We look for the pressure at which AlAs (zinc blende) has a lattice parameter a of 5.64 Å (to within 0.01 Å), using MACE-MPA-0 in MACE. Runs can be performed at 0, 2, 4 and 6 GPa, but not at any intermediate setting.

The first calculation, at 2 GPa, yields 5.68 Å. Given that pressure usually shortens the lattice parameters, we step from a result that is too high to 6 GPa. There we find 5.60 Å.

A straight line through the last two runs reaches the target at about 4.0 GPa. The nearest available setting, 4 GPa, gives 5.64 Å. The target is met at 4 GPa, with 5.64 Å, after three runs.